Here the search runs over 15 films that contain selenium: the aim is an electron affinity of 2.87 eV, within 0.10 eV, and each candidate is calculated on its own with PBE0@PBE in GPAW 26.7.0. The crystal structures had already been relaxed with PBEsol before these calculations were made.

For each candidate, the band gap has already been calculated. Those values are as follows.

| candidate | crystal structure | film | band gap (eV) |
|---|---|---|---|
| ZnSe2(110) | Pa-3 | 8.8 Å | 2.6 |
| MgZnSeS(11-20) | P3m1 | 7.9 Å | 4.4 |
| Li2Se(111) | antifluorite | 13.7 Å | 4.7 |
| Zn2Cd2TeSe3(010) | Cm | 8.4 Å | 3.1 |
| CsGaSe3(010) | P2_1/c | 19.2 Å | 3.5 |
| OsSbSe(010) | P2_1/c | 12.6 Å | 1.0 |
| Pb5Te2Se3(100) | C2/m | 6.4 Å | 2.0 |
| ZnCdSeS(11-20) | P3m1 | 4.0 Å | 4.3 |
| Cd4Se3S(10-10) | – | 15 Å, S at the surface | 2.6 |
| Mg6Te5Se(10-10) | P-3m1 | 10.7 Å | 1.5 |
| Li2Ga2SeS3(11-20) | – | 8 Å, Se at the surface | 3.8 |
| Mg2Zn2SeS3(11-20) | P3m1 | 7.9 Å | 4.5 |
| In2Se3(110) | Imm2 | 11.6 Å | 2.6 |
| Cd4TeSe3(10-10) | – | 15 Å, Te at the surface | 2.0 |
| Pb2SeS(11-20) | R-3m | 8.5 Å | 2.4 |

Among films that contain selenium, a larger band gap has usually gone together with a smaller electron affinity. That pattern steers the search.

The first candidate is Li2Ga2SeS3(11-20), with an electron affinity of 3.32 eV. Since the value is above the target, a crystal with a larger band gap comes next. ZnCdSeS(11-20), whose band gap is 4.3 eV, yields 2.93 eV. This crystal is the one the search set out to find.